## Locating a target density among crystals of space group Pm-3m that contain silicon

Here the task is to find, among 12 crystals of space group Pm-3m that contain silicon, a crystal with a density of 0.979 g/cm³, within 0.200 g/cm³. The density is calculated in VASP 6.6.1 with PBE, candidate by candidate. The search can draw on the mean atomic mass of each candidate, already known and given in the table below.

| candidate | mean atomic mass (u) |
|---|---|
| Sc4Si | 42 |
| LuNb3Si3 | 77 |
| K3Si4 | 33 |
| Si3B4 | 18 |
| Si3N2 | 22 |
| Li4Si | 11 |
| Ta3AgSi3 | 105 |
| Zr3WSi | 97 |
| Mg3SiN | 23 |
| SiSe4 | 69 |
| RbSr3AlSi3 | 57 |
| Ti3PdSi | 56 |

The choice of candidates rests on earlier results for crystals of space group Pm-3m that contain silicon: in these, a higher mean atomic mass usually comes with a higher density.

The calculation for the first candidate, Si3N2, yields 2.803 g/cm³. Too high a result calls for a lower mean atomic mass. The choice falls on Li4Si, whose mean atomic mass is 11 u, and it gives 0.856 g/cm³. The value matches 0.979 g/cm³ within the tolerance, so this is the crystal sought.